The search covers 11 crystals that contain carbon. Sought: a formation energy of 1.1424 eV/atom within 0.0300 eV/atom, calculated with r2SCAN+D3(BJ) in the unnamed plane-wave code, one candidate per run.

Known mean nearest-neighbour distance per candidate, taken from previous calculations:

```
candidate        mean nearest-neighbour distance (Å)
H8C9O (P2_1/c)                                  1.17
H2C6S2I2O (P-1)                                 1.43
Se2C (R-3c)                                     1.69
H3C4S2NO (P-1)                                  1.29
Te2H3C4NO (P-1)                                 1.36
CO2 (R-3c)                                      1.16
Te2C (R-3c)                                     1.90
H8C9S (P2_1/c)                                  1.19
H3Se2C4NO (P-1)                                 1.32
H8SeC9 (P2_1/c)                                 1.20
CS2 (R-3c)                                      1.55
```

Earlier results for crystals that contain carbon show that a larger mean nearest-neighbour distance mostly goes with a higher formation energy. This guides the choice of the next candidate.

For H3Se2C4NO, calculated first, the result is −0.0978 eV/atom.

A larger mean nearest-neighbour distance should raise the result. Candidate Te2C (1.90 Å) gives 1.1307 eV/atom.

This crystal is the one sought. Search complete.